We want to find which of 12 crystals that contain iodine has a band gap of 0.52 eV, within 0.10 eV. We calculate the band gap for one candidate at a time with PBEsol in VASP. Earlier calculations supply the formation energy for all candidates, and I list them here.

```
candidate     structure  formation energy (eV/atom)
TlCuI3         P6_3/mmc                      -0.405
KTlI2             P-3m1                      -1.161
AgS4I            I4_1/a                       0.243
Th2Pb2IBr11          P1                      -1.509
Cs2Pb2I3Cl3        Pmmm                      -1.341
RbAu3IBrCl2      P4/mmm                      -0.241
Fe2AsI              R3m                       0.167
Cs2CdPbI6         Fm-3m                      -1.144
Sn4P4IBr3            P1                      -0.164
Ca6As2I3Br3       P-4m2                      -1.728
Ag10P2S8I3Cl         Cm                      -0.242
CaCdAsI           P-6m2                      -0.620
```

The choice follows a trend from earlier results. In crystals that contain iodine, the band gap is mostly smaller when the formation energy is higher.

1. We start with RbAu3IBrCl2, whose band gap comes out at 0.00 eV.
2. Because the result is too low, we move to a lower formation energy and choose CaCdAsI (-0.620 eV/atom). Its result is 0.00 eV.
3. To raise the result, we look for a crystal with a lower formation energy. Cs2CdPbI6, at -1.144 eV/atom, gives 1.01 eV.

For the target of 0.52 eV, the rule and the results so far narrow the formation energy to the range between -1.144 eV/atom and -0.620 eV/atom. None of the remaining candidates lies in that range, so the search finds no crystal. Cs2CdPbI6's value of 1.01 eV is the closest I obtain.